Among 11 crystals that contain aluminium, we search for one with a formation energy of −0.510 eV/atom, within 0.100 eV/atom. Candidates are calculated one at a time with PBE in Quantum ESPRESSO.

Each candidate's mean atomic mass is already available, as listed below.

```
candidate             mean atomic mass (u)
Y2ScAlO6 (Fm-3m)                      34.6
AlInAsP (Pmm2)                        61.9
ScAlIn2N4 (P2/m)                      44.7
AlNi2Cu2 (I4/mmm)                     54.3
Al6Ga2SbP7 (Cm)                       40.0
Al2GaAs3 (P-3m1)                      58.1
AlGa4Sb5 (R3m)                        91.5
ScAl2Ga4InN8 (I-4m2)                  37.8
CaHfAl2O6 (Imm2)                      36.9
Al3InB2N6 (P3m1)                      25.1
AlGaHg2O4 (P-3m1)                     70.2
```

The choice is guided by earlier results for crystals that contain aluminium: where the mean atomic mass is higher, the formation energy is mostly higher as well. AlInAsP comes first and gives −0.378 eV/atom. To lower the result, Al2GaAs3 is chosen for its lower mean atomic mass of 58.1 u. It gives −0.146 eV/atom. Against the rule of thumb, Al2GaAs3 moved the result away from the target. The mean atomic mass is not all that counts, and the search goes on. To lower the result, AlNi2Cu2 is chosen for its lower mean atomic mass of 54.3 u. It gives −0.255 eV/atom. This is too high, so a crystal with a lower mean atomic mass is next: Al6Ga2SbP7, at 40.0 u. It gives −0.491 eV/atom. The target of −0.510 eV/atom is met by Al6Ga2SbP7, at −0.491 eV/atom, after four runs.